For Ti (P6/mmm), which strain along [0001] under uniaxial stress gives a Fermi velocity of 2.325 ×10⁵ m/s? A result within 0.009 ×10⁵ m/s counts. We find out with SCAN in GPAW 26.7.0. The calculations can be done at -1.5, -0.75, 0, +0.75 and +1.5 %. No other settings are available.

We start at 0 %. The result is 2.286 ×10⁵ m/s.

That is too low. One run does not tell us which way to go, so we try a second setting, -0.75 %. It gives 2.239 ×10⁵ m/s.

A straight line through the last two points meets the target at roughly +0.62 %. So we try +0.75 % next. The result is 2.330 ×10⁵ m/s.

This is close enough to the target of 2.325 ×10⁵ m/s, and we stop after three runs.